Aim: among 13 germanium-doped crystals, find one with a substitution energy of 2.636 eV, within 0.100 eV. Candidates are calculated one by one with r2SCAN+rVV10 in the unnamed code. Change in volume per atom of each candidate, from earlier calculations:

\begin{tabular}{lrrr}
\hline
candidate & crystal structure & defect & change in volume (\%) \\
\hline
ZnGa2O4 & spinel & Ge-doped, cell of 28 atoms & 2.992 \\
LuRu2Si2 & I4/mmm & Ge-doped, cell of 25 atoms & 0.646 \\
InSe & R3m & Ge-doped, cell of 28 atoms & -0.524 \\
SnS2 & CdI2 type & Ge-doped, cell of 27 atoms & -1.365 \\
AlFeCo2 & Heusler & Ge-doped, cell of 32 atoms & 0.210 \\
NbAlCo2 & Heusler & Ge-doped, cell of 32 atoms & 0.034 \\
CoSi2 & fluorite & Ge-doped, cell of 24 atoms & 3.647 \\
InS & Pnnm & Ge-doped, cell of 32 atoms & 4.800 \\
Ca2SnO4 & Pbam & Ge-doped, cell of 56 atoms & -1.198 \\
Al2PbO4 & Ama2 & Ge-doped, cell of 42 atoms & 0.379 \\
TaInO4 & P2/c & Ge-doped, cell of 24 atoms & -1.423 \\
ZnS & zinc blende & Ge-doped, cell of 32 atoms & 2.316 \\
Cu2ZnSnS4 & I-4 & Ge-doped, cell of 32 atoms & 2.220 \\
\hline
\end{tabular}

The choice of candidate relies on earlier results for germanium-doped crystals, in which a larger change in volume per atom mostly came with a higher substitution energy.

Starting with Ge-doped SnS2, the substitution energy comes out as 0.919 eV. A larger change in volume per atom should raise the result. Candidate Ge-doped LuRu2Si2 (0.646 %) gives 0.683 eV. The result for Ge-doped LuRu2Si2 moved away from the target, against the rule of thumb. The change in volume per atom is not all that counts. Being below the target, this result points to a crystal with a larger change in volume per atom. Ge-doped ZnGa2O4, whose change in volume per atom is 2.992 %, gives 3.071 eV. A straight line through the last two results puts the target at a change in volume per atom of about 2.565 %. Nearest among those left: Ge-doped ZnS (2.316 %), giving 2.765 eV. From a linear estimate the target lies at a change in volume per atom of about 2.031 %. Ge-doped Cu2ZnSnS4, with 2.220 %, comes nearest of those left and gives 2.585 eV. The target was 2.636 eV, and this crystal meets it. Search stopped after five runs.